We want the biaxial strain in the (0001) plane at which TiSiC2 (P6_3mc) has a band gap of 0.989 eV, to within 0.005 eV. To find it we run PBEsol in GPAW at several settings. Runs are possible only at -1.5, 0, +1.5 and +3 %.

We start at 0 % and get 0.980 eV.

We are below the target and do not yet know which way to move. So the next run is at -1.5 %, which gives 0.829 eV.

Since the last step took us further off, the next setting is +1.5 %, on the opposite side. It yields 1.004 eV.

Between the neighbouring settings 0 % and +1.5 % the result passes through 0.989 eV, but neither run lands within the tolerance. The nearest is 0 % with 0.980 eV. A straight line between the two results puts the crossing at about +0.6 %. No setting is found.